## ZrNb5N6 (R32): solving for the pressure at a given lattice parameter c

Find the pressure for which the lattice parameter c of ZrNb5N6 (R32) is 16.393 Å, to within 0.005 Å. The lattice parameter c comes from PBEsol calculations in Quantum ESPRESSO 7.5. The available settings are 0, 1.5, 3 and 6 GPa. There are no runs at any other setting.

First run, at 0 GPa: 16.490 Å. The value so far is too high. Since pressure usually shortens the lattice parameters, the next setting to try is 3 GPa, on the side that this points to. It gives 16.441 Å. A straight line through the last two runs reaches the target at about 5.9 GPa. The nearest available setting is 6 GPa, which gives 16.395 Å. This lies within the tolerance of the target, and the search is done.